# Screening crystals of three elements for a desired mean nearest-neighbour distance

This section searches 13 crystals of three elements for one whose mean nearest-neighbour distance equals 2.030 Å, allowing a deviation of 0.030 Å. Each candidate is calculated separately in VASP with PBE.

The mean atomic mass of each candidate is already known and is listed in the following table.

| candidate | structure | mean atomic mass (u) |
|---|---|---|
| Hf4NbN5 | I4/mmm | 87.7 |
| PbZrO3 | I4/mcm | 69.3 |
| ZnIn2S4 | I-4 | 60.5 |
| GaBAs2 | R3m | 57.6 |
| AuRhPb4 | I422 | 188.1 |
| CrSeO6 | Pmma | 28.4 |
| Nb5MoN6 | Cmmm | 53.7 |
| Hf3TiO8 | C2/m | 59.3 |
| CoCuSe2 | P3m1 | 70.1 |
| Zn4SeO3 | Amm2 | 48.6 |
| EuPd2As2 | P4/mmm | 102.9 |
| Re2MoO9 | I4/mmm | 51.0 |
| Si2SnSe6 | C2 | 72.1 |

For crystals of three elements, previous results suggest that the mean atomic mass and the mean nearest-neighbour distance tend to rise together: those with a higher mean atomic mass mostly have a larger mean nearest-neighbour distance. This serves as a guide in the present search.

The search begins with Re2MoO9, for which the calculation gives 1.889 Å.

This value is too low, so a crystal with a higher mean atomic mass is considered next: PbZrO3, whose mean atomic mass is 69.3 u. It gives 2.223 Å.

A straight line through the last two results places the target at a mean atomic mass of about 58.7 u. Of the remaining candidates, Hf3TiO8 comes nearest, with 59.3 u, and it gives 2.028 Å.

The result matches the target of 2.030 Å within the tolerance, so this crystal is identified as the one sought.